## LaRh2As2 (P4/nmm): solving for the biaxial strain in the (001) plane at a wanted density of states near the Fermi level

Target: density of states near the Fermi level of LaRh2As2 (P4/nmm) equal to 0.61 states/eV per atom within 0.01 states/eV per atom, varying biaxial strain in the (001) plane. Method r2SCAN, code GPAW. The setting can only take the values -1.5, -0.75, 0, +0.75 and +1.5 %.

At 0 % the result is 0.65 states/eV per atom.

That is too high, and one run does not show which direction helps, so I ran -0.75 % as well: 0.61 states/eV per atom.

That is within the tolerance of the target, so the search stops here after two runs.